Sought: a crystal, out of 10 crystals with the cubic perovskite structure, whose maximum zone-centre phonon frequency without LO shift is within 30.0 cm⁻¹ of 699.6 cm⁻¹. Method: PBEsol. Program: GPAW 26.7.0. One candidate per run. For each candidate, the mean nearest-neighbour distance from earlier calculations is as follows.

```
candidate,mean nearest-neighbour distance (Å)
BaLiH3,2.143
BaCuH3,2.095
KBiO3,2.274
BaTiO3,2.156
SrCuH3,2.009
CsCdI3,3.190
KTaO3,2.161
SrSnO3,2.196
CsPbF3,2.601
TiBiO3,2.125
```

The selection uses a trend seen in earlier results for crystals with the cubic perovskite structure: a larger mean nearest-neighbour distance mostly comes with a lower maximum zone-centre phonon frequency without LO shift. BaLiH3 is taken first. Result: 932.0 cm⁻¹. Too high. Moving to a larger mean nearest-neighbour distance, KBiO3 (2.274 Å) is calculated next and gives 563.2 cm⁻¹. A straight line through the previous two results gives a mean nearest-neighbour distance of about 2.226 Å for the target. Next is SrSnO3 (2.196 Å), the nearest remaining, with 692.2 cm⁻¹. With a deviation from 699.6 cm⁻¹ inside the tolerance, this crystal is the one sought.